# A survey of crystals that contain antimony for a chosen maximum zone-centre phonon frequency without LO shift

Calculations with UPET 0.3.1 at the PET-MAD-S 1.6+D3(BJ) level are applied to 14 crystals that contain antimony, one at a time, to find a crystal whose maximum zone-centre phonon frequency without LO shift is 334.77 cm⁻¹ within 7.00 cm⁻¹. The table below lists the bulk modulus of each candidate, taken from earlier calculations.

| candidate | structure | bulk modulus (GPa) |
|---|---|---|
| Al5Sb4As | I-4 | 55.22 |
| ScSbTeSe2 | R3m | 39.82 |
| BiSb3Te3Se3 | Pm | 29.81 |
| InSbI6 | R3 | 12.95 |
| Al5SbAs3P | Imm2 | 67.86 |
| InSb | wurtzite | 45.23 |
| Sb4TeSe5 | Cm | 35.83 |
| Bi3SbS6 | R3m | 38.64 |
| AlGaIn2Sb4 | Cm | 47.10 |
| BiSb3Te3S3 | Cm | 24.24 |
| Al3Sb2As | Imm2 | 56.98 |
| Ga2InSb3 | Cm | 47.40 |
| Ga2In3Sb5 | Cm | 45.82 |
| InSbTe2Se | Cm | 27.73 |

For crystals that contain antimony, earlier results show that the bulk modulus and the maximum zone-centre phonon frequency without LO shift mostly rise together, with a higher bulk modulus usually coinciding with a higher maximum zone-centre phonon frequency without LO shift, and the search made use of this.

Beginning with AlGaIn2Sb4, one obtains a maximum zone-centre phonon frequency without LO shift of 312.80 cm⁻¹. Since the target is undershot, the next candidate is Ga2InSb3, whose bulk modulus is higher at 47.40 GPa, and it returns 218.99 cm⁻¹. Against expectation, Ga2InSb3 takes the search further from the target, showing that the bulk modulus does not account for everything. Because the last value is too low, Al5SbAs3P is chosen next for its higher bulk modulus of 67.86 GPa, yielding 425.55 cm⁻¹. Joining the last two results by a straight line suggests a bulk modulus near 58.87 GPa. The nearest remaining candidate is Al3Sb2As, with 56.98 GPa, for which the result is 343.51 cm⁻¹. Drawing a straight line through the two most recent results places the target at a bulk modulus of roughly 55.82 GPa, which leads to Al5Sb4As (55.22 GPa) and a result of 333.46 cm⁻¹. This crystal is therefore the one that was sought, and the search ended there.